This section determines the share of Nb replaced by Ta at which KNbS3 (R3m) has a band gap of 0.633 eV, to within 0.008 eV, using MS2 calculations in VASP. Only a fixed set of settings could be run, namely 0, 25, 75 and 100 %.

The first run, at 0 %, gave 0.617 eV.

At the extreme setting used first, the result came out too low. This left settings on one side only, and the following run, at 75 %, gave 0.723 eV.

The results at 0 % and 75 % enclose the target. A run at 25 %, between them, gave 0.637 eV.

This falls within the tolerance, and the search was complete.

Interpolating between the runs, exactly 0.633 eV would be reached at about 20.0 %.

The complete sequence of runs is given below.

```json
[
  {"share replaced (%)": 0, "band gap (eV)": 0.617},
  {"share replaced (%)": 75, "band gap (eV)": 0.723},
  {"share replaced (%)": 25, "band gap (eV)": 0.637}
]
```